### Finding the biaxial strain in the (001) plane at which Hf2SiSnO8 (I-4m2) reaches a target minimum direct gap

We look for the biaxial strain in the (001) plane that brings the minimum direct gap of Hf2SiSnO8 (I-4m2) to 3.43 eV (tolerance 0.01 eV), calculating with PBEsol in GPAW. The available settings are 0, +1, +2 and +3 %, and no others.

The search begins at +3 %, with a result of 3.39 eV. Too low on the first run, at the edge of the range. Only one direction is left to search. With +2 %, the result is 3.43 eV. With 3.43 eV at +2 %, the target is met after two runs.